The task is to determine the biaxial strain in the (0001) plane at which the mean nearest-neighbour distance of Nb2Mo2Se3S5 (P3m1) reaches 2.484 Å, within 0.001 Å. This is addressed by calculations with r2SCAN+D3(BJ) in VASP. Calculations are available only at the following settings: 0, +0.8, +1.6 and +2.4 %.

A first calculation at 0 % yields 2.478 Å. The value so far is too low. Since stretching a crystal usually moves its atoms apart, the next run uses +1.6 %, which gives 2.491 Å. A linear estimate from the last two runs places the target near +0.74 %. The run is therefore made at +0.8 %, the closest available setting, and gives 2.485 Å. This is within tolerance. The setting +0.8 %, giving 2.485 Å, is therefore accepted after three runs.